At which share of Sn replaced by Si does the lattice parameter b of Sn4Se7S (C2) reach 5.9181 Å, within 0.0060 Å? Calculations with PET-MAD-S 1.6 in UPET answer this. Only the settings 0, 25, 50, 75 and 100 % are available for a run, and the search stays within them.

Starting at 75 %, we find 5.8677 Å. The result lies below the target, and one run leaves the direction open. We therefore calculate at 25 % and find 5.9469 Å. A straight line through the last two runs reaches the target at about 43 %. The nearest available setting is 50 %, and it gives 5.9168 Å. This lies within the tolerance, so the search stops after three runs.

The table lists each of these runs in turn, from first to last.

| share replaced (%) | b (Å) |
|---|---|
| 75 | 5.8677 |
| 25 | 5.9469 |
| 50 | 5.9168 |